Searching among films with (100) faces for a target ionisation energy

To find the crystal among 14 films with (100) faces whose ionisation energy is 5.20 eV, within 0.10 eV, the candidates were calculated one by one with GPAW at the LDA level. The crystal structures used here had already been relaxed with PBE before these calculations were carried out.

The band gap of each candidate is already known from earlier calculations and is listed in the table below.

```
candidate,crystal structure,film,band gap (eV)
Sr3Cd3Ge3Te8S4(100),–,"13 Å, S at the surface",0.72
Si2SnC3(100),Imm2,9.7 Å,0.29
VAlO4(100),I-4m2,7.4 Å,1.30
SiO2(100),P4_12_12,10.2 Å,2.22
Ga4In2SbAsP4(100),–,"8 Å, Sb at the surface",1.11
ZrO2(100),P4_2/mnm,12.3 Å,3.56
HfO2(100),P4_2/nmc,9.0 Å,3.07
Sr3Cd3Ge3Te8Se4(100),–,"13 Å, Se at the surface",0.67
AlGaWO6(100),P-42_1m,9.2 Å,1.30
Na2MgZnSb2(100),–,"9 Å, Mg at the surface",0.27
BaClF(100),P4/nmm,6.6 Å,4.72
SrCdGeTe4(100),–,"13 Å, Te at the surface",0.54
Cd2HgTe3(100),I-4m2,9.4 Å,0.97
CO2(100),P4_12_12,4.1 Å,4.65
```

Earlier results for films with (100) faces show that those with a larger band gap mostly also have a higher ionisation energy, and this trend was used to guide the choice of candidates.

Starting with SrCdGeTe4(100), the ionisation energy comes out as 5.54 eV. This is too high, so the next candidate should have a smaller band gap: Na2MgZnSb2(100), with a band gap of 0.27 eV, which gives 3.67 eV. Because the last result is too low, Si2SnC3(100) was taken next, as its band gap of 0.29 eV is larger, and the calculation gives 5.39 eV. Over three runs, no crystal with the desired properties turned up. According to the guiding rule and the values computed along the way, the band gap of the wanted crystal ought to lie between 0.27 eV and 0.29 eV, but none of the remaining candidates does. The nearest value we reached was Si2SnC3(100)'s, at 5.39 eV.